What share of Al replaced by Ga gives Al2Ru (Fddd) the wanted lattice parameter a

Question: at which share of Al replaced by Ga does the lattice parameter a of Al2Ru (Fddd) reach 4.7107 Å, within 0.0020 Å? I answer it with HSE06 calculations in VASP. The settings available to me are 0, 25, 50, 75 and 100 %, and no others.

Starting point: 0 %, giving 4.6903 Å.

My first run was at one end of the range of settings, and its value came out too low. That leaves only settings on one side, so I ran 25 % next. It gives 4.6924 Å.

The step went the right way but fell short. At 50 %, further on, I get 4.6940 Å.

Right direction, too small a step. Next run at 75 %: 4.7103 Å.

This is close enough to 4.7107 Å, and the search ends.